To identify which of 10 crystals that contain nickel has a mean nearest-neighbour distance of 2.3980 Å within 0.0100 Å, we compute the mean nearest-neighbour distance of individual candidates sequentially with PET-MAD-S 1.6 in UPET.

For every candidate, the mean atomic mass is available beforehand and is summarized in the table.

```
candidate    structure  mean atomic mass (u)
CoNi4Cu5         P-6m2                    61
NiSb         NiAs type                    90
AlGaNi2        Heusler                    54
KNi2Se2         I4/mmm                    63
CoNi3Si8          R-3m                    38
NiCu5             C2/m                    63
TiNiSi2         Pmn2_1                    41
NiCu2           I4/mmm                    62
Ni2AuSn           Cmcm                   108
Co2NiMo2Si4       P3m1                    53
```

Within crystals that contain nickel, a higher mean atomic mass has mostly been found together with a larger mean nearest-neighbour distance in previous results, and this observation informs which candidate is examined next.

1. The first candidate is Ni2AuSn, with a calculated mean nearest-neighbour distance of 2.6206 Å.
2. With the result too high, NiCu5 is selected for its lower mean atomic mass (63 u). Its calculated value is 2.5056 Å.
3. The result being too high, the search proceeds to TiNiSi2, whose mean atomic mass of 41 u is lower. It returns 2.4138 Å.
4. The value lies above the target. The next candidate, CoNi3Si8, has a lower mean atomic mass of 38 u and gives 2.2948 Å.

Based on the results obtained so far and the rule guiding the search, the desired crystal would be expected to have a mean atomic mass between 38 u and 41 u. None of the remaining candidates falls within this interval, so the search concludes without a match after four runs. The closest result was that of TiNiSi2, at 2.4138 Å.